We determine the biaxial strain in the (110) plane for which the minimum optical phonon frequency of SiSnC2 (P-4m2) comes to 233.6 cm⁻¹, within 0.4 cm⁻¹, by a sequence of calculations with PBEsol in GPAW. At settings other than -3, -1.5, 0, +1.5 and +3 %, no runs could be done.

The calculation at 0 % serves as a starting point and gives 231.1 cm⁻¹. The value lies below the target. To establish the direction of change, a further run is made at +3 %, which yields 225.8 cm⁻¹. Drawing a straight line through the two most recent results gives an estimate of about -1.4 %. At the nearest available setting, -1.5 %, the value is 232.7 cm⁻¹. The direction was correct, the step too small. Continuing to -3 % gives 233.9 cm⁻¹. The result therefore agrees with the target of 233.6 cm⁻¹ within the tolerance, and no further run is needed. By interpolation between the runs, the setting that gives exactly 233.6 cm⁻¹ is about -2.62 %.